Finding a crystal with a set mean nearest-neighbour distance among crystals that contain copper

Goal: find among 9 crystals that contain copper a crystal whose mean nearest-neighbour distance is 1.91 Å, within 0.03 Å. Each candidate was calculated separately with PBE+D4 in CP2K 2026.2.

For each candidate, the mean atomic mass was known beforehand:

| candidate | structure | mean atomic mass (u) |
|---|---|---|
| Cu2O | antifluorite | 47.7 |
| CaCuSeO | Pmmm | 49.6 |
| In3Cu5O4 | C2/m | 60.5 |
| GaCuO2 | P6_3/mmc | 41.3 |
| Rb2CuSbCl6 | P-3m1 | 56.9 |
| InCuTe2 | C2/m | 108.4 |
| Rb2CuSbBr6 | P-3m1 | 83.6 |
| Cu2AuAsS4 | P-42m | 65.9 |
| CdCu2 | P6_3/mmc | 79.8 |

For crystals that contain copper, earlier results indicated that the mean nearest-neighbour distance is mostly larger where the mean atomic mass is higher. The choice was guided by this. First calculated was Cu2O, with a mean nearest-neighbour distance of 2.22 Å. Too high. The next candidate, GaCuO2, had a lower mean atomic mass of 41.3 u and came out at 1.90 Å. That matched the target of 1.91 Å, and no further crystals were checked.